## Which pressure gives FeC5O5 (C2/c) the wanted density

Finding the pressure at which the density of FeC5O5 (C2/c) is 2.29 g/cm³, within 0.03 g/cm³, took several r2SCAN+D3(BJ) calculations in the unnamed code, which I describe below. Runs are possible only at 0, 2, 4 and 6 GPa, so that is the set of settings to choose from.

The first run, at 0 GPa, gave 1.97 g/cm³. Since the value was too low and pressure raises the density, the sensible next step was 2 GPa. It gave 2.22 g/cm³. Since the last step helped but did not go far enough, I pushed on to 4 GPa, where the result was 2.37 g/cm³. The search ended without a match. The target of 2.29 g/cm³ lies between the results for the neighbouring settings 2 GPa and 4 GPa, but neither comes within the tolerance. 2 GPa is the closer one, giving 2.22 g/cm³. Interpolating linearly between the two, the target would be reached at about 2.9 GPa.